A crystal with a density of 6.60 g/cm³, within 0.20 g/cm³, was sought among 15 crystals of space group P3m1. The density was calculated for one candidate after another with PET-MAD-S 1.6 in UPET 0.3.1. The following table lists the mean atomic mass of each candidate, as already known:

| candidate | mean atomic mass (u) |
|---|---|
| AlGaInH9 | 18.4 |
| B3SbAsP | 43.3 |
| Si6GeC | 31.6 |
| AlB3N4 | 14.4 |
| Hg3Pb3Te4Se2 | 157.6 |
| ZnCdTe2 | 108.2 |
| Si3Sn | 50.7 |
| MgPbTeSe | 109.5 |
| Al6SbN5 | 29.5 |
| Hf2MoCN2 | 82.2 |
| AlGaIn2Sb4 | 101.7 |
| Al2GaAsP2 | 43.4 |
| Si2Ge5Sn | 67.3 |
| ZnSnTeSe | 97.7 |
| In2SbP | 95.6 |

Among crystals of space group P3m1, earlier results indicate that the density is mostly higher where the mean atomic mass is higher. This served as a guide in the search.

The first calculation was done for ZnCdTe2 and gave a density of 5.66 g/cm³. Too low, so the search moved to a higher mean atomic mass, choosing MgPbTeSe at 109.5 u. It gave 4.96 g/cm³. Against the rule of thumb, MgPbTeSe took the result further from the target. Evidently the mean atomic mass is not the only thing that matters, and the search went on. To bring the result up, Hg3Pb3Te4Se2 was taken next, as its mean atomic mass of 157.6 u is higher. It gave 6.73 g/cm³. The target of 6.60 g/cm³ is met within the tolerance, so this crystal is the one that was sought.